**Matching a target formation energy within a set of crystals that contain tantalum**

Among 12 crystals that contain tantalum, we look for one whose formation energy comes to -1.324 eV/atom, with a tolerance of 0.100 eV/atom. We compute the formation energy candidate by candidate, using PBEsol in VASP.

The following table gives the mean atomic mass for each candidate, which is known before the search.

```
candidate	structure	mean atomic mass (u)
SrTaSbO6	F-43m	54
TaB2	R-3m	68
Ta6AlNi	Pm-3	146
HfTaNb2N4	P3m1	75
TaWMo2	Heusler	139
TiTa2NbC4	P2/m	69
Sr3TaAl3Si2O14	P321	35
TaV4C5	I4/mmm	44
Ta2NbN3	P3m1	83
Ta2NbVN4	P3m1	70
Sr2TaGaO6	I4/m	52
Ta3WC4	Pm-3m	97
```

For crystals that contain tantalum, earlier results link a higher mean atomic mass to a higher formation energy in most cases, and this guides the choice.

The first candidate is Sr3TaAl3Si2O14, and its formation energy is -3.141 eV/atom.

Because the result is too low, we move to a higher mean atomic mass and choose Ta3WC4 (97 u). Its result is -0.438 eV/atom.

The last two results suggest, by a straight line, a mean atomic mass of about 77 u for the target. Among the candidates left, HfTaNb2N4 (75 u) is nearest, and its result is -1.421 eV/atom.

The search stops here, after three runs, because this crystal meets the target closely enough.